Among 16 crystals of three elements, the one sought has a minimum direct gap of 2.954 eV, allowing 0.080 eV. Its minimum direct gap is obtained candidate by candidate with r2SCAN+D3(BJ) in the unnamed code. The mean atomic mass of each candidate is already known:

| candidate | mean atomic mass (u) |
|---|---|
| Sc3AlN4 (Pm) | 27 |
| Al4GaP5 (R3m) | 33 |
| Sn4Se5S3 (Cm) | 80 |
| LiCuCl2 (R-3m) | 35 |
| Al2SbP (R3m) | 52 |
| Al7As6P (R3) | 48 |
| ZrTiO4 (I-4m2) | 34 |
| Bi2TeSe2 (R-3m) | 141 |
| In4AsP3 (Cm) | 78 |
| ZnGeP2 (I-42d) | 50 |
| Ag2CO3 (P2_1/m) | 46 |
| As2Te2S (R-3m) | 87 |
| Sc2Si2O7 (P2_1/m) | 23 |
| AlAgTe2 (I-42d) | 98 |
| NbBr3O (C2/m) | 70 |
| W2MoS6 (P3m1) | 73 |

In earlier results for crystals of three elements, crystals whose mean atomic mass is higher mostly had a smaller minimum direct gap. The search follows this rule within the family.

Bi2TeSe2 comes first. Its minimum direct gap is 0.998 eV.

The value is below the target. A candidate with a lower mean atomic mass, As2Te2S at 87 u, gives 0.811 eV.

As2Te2S does not follow the rule of thumb: its result lies further from the target. The mean atomic mass is only part of the picture. Since the result falls short of the target, Sc2Si2O7 follows, its mean atomic mass being lower at 23 u. The result is 5.184 eV.

From a linear estimate the target lies near a mean atomic mass of 56 u. Among the candidates left, Al2SbP at 52 u is closest. It returns 0.926 eV.

A straight line through the last two results puts the target at a mean atomic mass of about 38 u. Of the remaining candidates, LiCuCl2 comes nearest (35 u) and gives 2.846 eV.

Joining the two latest results by a straight line points to a mean atomic mass of roughly 34 u. ZrTiO4, with 34 u, is nearest among those left and yields 2.942 eV.

This is the crystal the search was looking for, found after six runs.